## A target mean nearest-neighbour distance among crystals of three elements

Using PBE+SOC in SIESTA, we calculate the mean nearest-neighbour distance of 12 crystals of three elements one at a time until one comes to 3.22 Å, within 0.05 Å. As a guide, the following table lists the mean atomic mass of each candidate, which is known beforehand.

| candidate | mean atomic mass (u) |
|---|---|
| CsPbBr3 (cubic perovskite) | 116.0 |
| BaTiO3 (R3m) | 46.6 |
| CsPbF3 (cubic perovskite) | 79.4 |
| Tl3BrCl2 (P-6m2) | 127.3 |
| BaTiO3 (Amm2) | 46.6 |
| Rb3BrCl2 (P-6m2) | 67.9 |
| SrTiO3 (R3m) | 36.7 |
| GaIn3N4 (P3m1) | 58.8 |
| K4ICl3 (Pm-3m) | 48.7 |
| SrTiO3 (P4mm) | 36.7 |
| CsCaF3 (cubic perovskite) | 46.0 |
| SiGeSn2 (P3m1) | 84.5 |

Earlier results for crystals of three elements show that those with a higher mean atomic mass mostly have a larger mean nearest-neighbour distance. This guides the choice of the next candidate. The first candidate is GaIn3N4, with a mean nearest-neighbour distance of 2.11 Å. The result lies below the target. We therefore move to CsPbBr3, with a higher mean atomic mass of 116.0 u, and obtain 3.25 Å. So this crystal is the answer, matching 3.22 Å closely enough.